I want to find the pressure at which the lattice parameter a of CdCu2SiTe4 (I-42m) reaches 6.0080 Å, within 0.0090 Å, using PBEsol calculations in SIESTA 5.4.2. Runs are possible at 0, 2, 4 and 8 GPa and at no other setting.

The first run, at 0 GPa, gives 6.1181 Å. So far the result is too high. I know that pressure usually shortens the lattice parameters, so the next setting to try was 2 GPa. It gave 6.0688 Å. By a straight line through the last two results, the target lies at about 4.5 GPa. I ran the nearest setting, 4 GPa, and got 6.0139 Å. Close enough to 6.0080 Å. Search done.